Which of these 13 crystals of four elements reaches a bulk modulus of 181.25 GPa (within 9.00 GPa)? We check one candidate after another with PBEsol calculations in VASP. For each candidate, the volume per atom is already known from earlier calculations:

\begin{tabular}{lrr}
\hline
candidate & structure & volume per atom (Å³) \\
\hline
Cs2MgS2O6 & R-3m & 16.59 \\
Lu3YNi4Sb4 & P-43m & 19.93 \\
BaScGeH & P-6m2 & 21.86 \\
SrMg2InGe & I4mm & 25.00 \\
LaNbSi2O8 & I-4m2 & 11.79 \\
TiAlRhRu & P4mm & 13.72 \\
Na3Y2InS6 & C2/m & 21.69 \\
HfTiW2O8 & Cmmm & 11.27 \\
HfTi2C2N & I4mm & 10.56 \\
BeCd2HgSe4 & Pmm2 & 25.07 \\
Mg4AsBr4Cl & P-6 & 27.47 \\
Mg2Al3GaO8 & R-3m & 9.75 \\
AlGaSbN & Pmm2 & 18.22 \\
\hline
\end{tabular}

Earlier results for crystals of four elements show that those with a larger volume per atom mostly have a lower bulk modulus. We use that to pick the next candidate.

Starting with HfTi2C2N, we get 266.82 GPa. To bring the value down, we choose a crystal with a larger volume per atom, namely Cs2MgS2O6 (16.59 Å³). The result is 29.36 GPa. A linear estimate based on the last two results lands at a volume per atom of about 12.73 Å³. The nearest remaining candidate, LaNbSi2O8 (11.79 Å³), gives 185.65 GPa. So this crystal matches within the tolerance, and the search stops here.